This search looks for a crystal among 13 germanium-doped crystals whose change in volume per atom comes to −1.276 %, to within 0.200 %. Each is calculated in turn with rigid-ion Morse in LAMMPS. For each candidate, distance to the site's neighbours is already known from earlier calculations:

| candidate | crystal structure | defect | mean distance to neighbours (Å) |
|---|---|---|---|
| Al2SiO5 | P-1 | Ge-doped, cell of 32 atoms | 1.70 |
| Ba3SiO5 | I4/mcm | Ge-doped, cell of 72 atoms | 1.69 |
| SrSnO3 | Imma | Ge-doped, cell of 30 atoms | 1.93 |
| Ca2SnO4 | Pbam | Ge-doped, cell of 56 atoms | 1.94 |
| MgZnSnO4 | Imma | Ge-doped, cell of 28 atoms | 1.73 |
| ZnSi2SnO7 | C2 | Ge-doped, cell of 33 atoms | 1.72 |
| Zn2SiSnO6 | P2_1/c | Ge-doped, cell of 40 atoms | 1.89 |
| Ni2SiO4 | spinel | Ge-doped, cell of 28 atoms | 1.72 |
| MgSiO3 | Imm2 | Ge-doped, cell of 30 atoms | 1.88 |
| Li2SiO3 | Cmc2_1 | Ge-doped, cell of 36 atoms | 1.71 |
| SiO2 | Fddd | Ge-doped, cell of 36 atoms | 1.71 |
| ZrSiO4 | I4_1/amd | Ge-doped, cell of 36 atoms | 1.69 |
| Sr4SnO6 | R-3c | Ge-doped, cell of 44 atoms | 1.92 |

Guide for the selection: in earlier results for germanium-doped crystals, distances to the site's neighbours and changes in volume per atom mostly move in opposite directions.

1. Ge-doped SrSnO3 is run first and gives −2.626 %.
2. The result is below target, so Ge-doped Zn2SiSnO6, with a smaller distance to the site's neighbours of 1.89 Å, is next. It gives 1.011 %.
3. A straight line through the last two results puts the target at a distance to the site's neighbours of about 1.92 Å. Closest remaining: Ge-doped Sr4SnO6 (1.92 Å), giving −1.361 %.

Match found after three runs: this is the crystal that was sought.